We ask which of 11 crystals of space group Imm2 that contain phosphorus has a band gap of 0.28 eV, within 0.06 eV, and calculate the band gap one candidate at a time with PBEsol+D3(BJ) in GPAW. The crystal structures stem from an earlier PBEsol relaxation.

The following table lists the mean atomic mass, known beforehand for every candidate.

```
candidate  mean atomic mass (u)
In3SbAsP                   95.4
Al3SbAsP                   51.4
GaIn4P5                    68.4
Ga2SbAsP2                  66.3
Al2GaAsP2                  43.4
Ga2InAsP2                  65.2
AlGaInP3                   50.7
AlGa2AsP2                  50.5
AlIn2SbP2                  73.4
B3SbAsP                    43.3
Ga2InSb2P                  88.1
```

Among crystals of space group Imm2 that contain phosphorus, a higher mean atomic mass mostly goes with a smaller band gap, according to earlier results. The search uses this to pick the next candidate.

The search starts with AlGa2AsP2 and yields 1.38 eV. Since the value lies above the target, we choose a higher mean atomic mass and calculate Ga2InSb2P (88.1 u), which gives 0.00 eV. The value falls short, so we move to AlIn2SbP2, with a lower mean atomic mass of 73.4 u. It returns 0.31 eV. This crystal meets 0.28 eV, and the search concludes.